The task is to find, among 13 crystals of space group I4mm, one with a transverse speed of sound of 3.2 km/s ± 0.1 km/s. Candidates are calculated one after another with PET-OMat-S in UPET.

The following table lists the candidates with their mean atomic mass, which is known beforehand.

```
candidate,mean atomic mass (u)
CaZn3Ga,61.19
AlCoCu,49.82
AlRhRu,76.99
NiCu2AuSn2,103.36
HfTiAg,111.41
Mn2Fe2Co,56.10
Pt3W4,188.66
LaGa3Rh,90.20
SmInRh2Bi,136.00
AlCuAg,66.13
SrAg2BiP,108.66
Zr2NbCN2,52.56
InFeMo,88.87
```

In earlier results for crystals of space group I4mm, those with a higher mean atomic mass mostly had a lower transverse speed of sound. This trend is used to decide which candidate to try next.

1. We start with HfTiAg. Its transverse speed of sound comes out as 2.1 km/s.
2. Since the value is too low, the next crystal should have a lower mean atomic mass. The choice is AlCuAg, at 66.13 u, and it yields 2.0 km/s.
3. The result for AlCuAg moved away from the target, against the rule of thumb, so the mean atomic mass is not all that counts. The search continues. Because the last result falls short of the target, AlCoCu is taken next for its lower mean atomic mass of 49.82 u. Its result is 3.1 km/s.

This value satisfies the tolerance, and the search among the crystals stops with this one.